### Which of the crystals that contain gallium has the wanted minimum direct gap

Which of 16 crystals that contain gallium comes to a minimum direct gap of 5.3 eV, give or take 0.2 eV? To find out, PBE calculations in GPAW 26.7.0 are run for one candidate at a time. The geometries are taken from an earlier relaxation carried out with LDA. The following table lists the candidates with the mean atomic mass of each, taken as known.

| candidate | structure | mean atomic mass (u) |
|---|---|---|
| Al3GaO6 | R3 | 24.67 |
| GaCuSe2 | I-42d | 72.80 |
| TaGaO4 | P3_121 | 52.44 |
| AlGa2Sb3 | P3m1 | 88.62 |
| Al2GaInS6 | R3 | 43.09 |
| Lu2AlGaO6 | P-6m2 | 54.26 |
| TaGaO4 | P1 | 52.44 |
| YScGaN3 | P3m1 | 40.93 |
| AlGaIn4N6 | P3m1 | 53.34 |
| Ga3AlAs4 | Cm | 66.98 |
| GaBSbAs | R3m | 69.30 |
| Al4GaAs5 | Imm2 | 55.23 |
| Al2GaInO6 | R3 | 33.45 |
| ScGaIn4N6 | P3m1 | 54.83 |
| GaIn5P6 | Pm | 69.14 |
| Al2GaInSe6 | R3 | 71.23 |

Within crystals that contain gallium, previous results suggest that a higher mean atomic mass usually comes with a smaller minimum direct gap, so the mean atomic mass serves as a guide.

The first candidate is GaBSbAs, with a calculated minimum direct gap of 1.0 eV. To bring the result up, a crystal with a lower mean atomic mass is needed, and Al3GaO6, with a mean atomic mass of 24.67 u, gives 5.2 eV. This result lies within the tolerance, and the crystal is the one sought.